### Screening of crystals of the Cu3Au type for a chosen formation energy

I searched 8 crystals of the Cu3Au type for a formation energy of -0.18 eV/atom within 0.02 eV/atom. The formation energy of each candidate was computed individually with TM in VASP 6.6.1. I list below the volume per atom of the candidates, as known from earlier calculations.

| candidate | volume per atom (Å³) |
|---|---|
| TaRh3 | 14.425 |
| FePd3 | 14.144 |
| Pd3Ru | 14.381 |
| TaIr3 | 14.705 |
| Pd3Sn | 15.791 |
| HfPd3 | 15.551 |
| AlPd3 | 14.354 |
| TaPt3 | 15.477 |

Among crystals of the Cu3Au type, a larger volume per atom has mostly gone with a lower formation energy in earlier results. This guided the choice of candidates.

I began with TaRh3, which gave -0.61 eV/atom. To bring the value up, I chose FePd3, whose volume per atom is smaller at 14.144 Å³. Its result was -0.09 eV/atom. From the last two results, a linear estimate pointed to a volume per atom of about 14.193 Å³. Among the remaining candidates, AlPd3 was closest, with 14.354 Å³, and its result was -0.58 eV/atom. The search ended without a match. From the results so far and the rule that guided the search, the wanted crystal should have a volume per atom between 14.144 Å³ and 14.354 Å³, yet none of the untried candidates falls in that range. The closest result was that of FePd3, at -0.09 eV/atom.